Finding the share of O replaced by N that gives Mg2SiO4 (P-3m1) the lattice parameter c I want

Which share of O replaced by N brings the lattice parameter c of Mg2SiO4 (P-3m1) to 4.8048 Å, within 0.0030 Å, can be answered with PBEsol calculations in the unnamed code, and that is what was done here. We can run the calculation at 0, 3.12, 6.25 and 12.5 % and at no other setting.

The search begins at 12.5 %, which gives 4.8434 Å. The first run used the setting at the very end of the range, and its result was too high, so the search continued with the settings on the only side left, beginning with 6.25 %. It gave 4.8170 Å. Drawing a straight line through the two most recent points puts the target near 3.4 %, so the next run is at 3.12 %, the closest setting available, and it yields 4.8038 Å. That falls within the tolerance, so no further runs are needed.